Here the pressure is varied until the lattice parameter a of ZrHfSnO6 (P3m1) comes to 3.53 Å, allowing 0.01 Å either way. Each run is a PET-OMAD-S calculation in UPET 0.3.1. Of all the settings one might want, only 0, 5, 10 and 15 GPa can actually be computed.

Starting at 0 GPa, the calculation gives 3.55 Å. So far the result is too high, and because pressure usually shortens the lattice parameters, the search moves to 10 GPa. That run gives 3.51 Å. From a straight line through the two most recent results, the target should be at about 5.0 GPa. The run at 5 GPa, as close as possible to that, gives 3.53 Å. This result is close enough to 3.53 Å, and the search ends after three runs.